The task is to find the strain along [001] under uniaxial stress at which ZnCdHg2Te4 (P-42m) has a volume per atom of 31.909 Å³, to within 0.009 Å³. The calculations use LDA in VASP 6.6.1. The runs were limited to 0, +1, +2 and +3 %, and any answer has to be chosen from among these settings.

Run one is made at +3 %. It gives 31.967 Å³. The value so far is too high. Since stretching a crystal usually gives it more volume, the next setting to try is +2 %, which gives 31.904 Å³. Since this lies within the tolerance, the search is finished. Exactly 31.909 Å³ would lie at about +2.08 %, according to an interpolation between the runs.